Target: a mean nearest-neighbour distance of 2.034 Å ± 0.002 Å for Ti3MoN2 (Imm2). Parameter varied: strain along [001] under uniaxial stress. Method: PET-OMat-S, UPET. No setting other than -1.5, 0, +1.5 and +3 % can be used in the runs.

The first run is made at +3 % and gives 2.055 Å.

At this stage the result is too high, and stretching a crystal usually moves its atoms apart. Setting 0 % is therefore run next. It gives 2.033 Å.

The result agrees with the target of 2.034 Å to within the tolerance, so the search is complete after two runs.